**Which share of Al replaced by Sn gives Al4CuPt3 (R3) the lattice parameter c we want**

The question here is at which share of Al replaced by Sn the lattice parameter c of Al4CuPt3 (R3) reaches 8.6059 Å, within 0.0300 Å. We answer it with PET-OMAD-S calculations in UPET 0.3.1. The available settings are 0, 6.25, 12.5 and 25 %, and no others can be run.

The first run, at 25 %, gives 9.0117 Å. The first run already used the setting at one end of the range, and the result came out too high. That leaves only the settings on one side, so the next run uses 6.25 %, which gives 8.5023 Å. The last two runs, joined by a straight line, point to about 10.1 %. So we take 12.5 %, the closest available setting, which gives 8.6056 Å. With that, the result is inside the tolerance and no further runs are needed.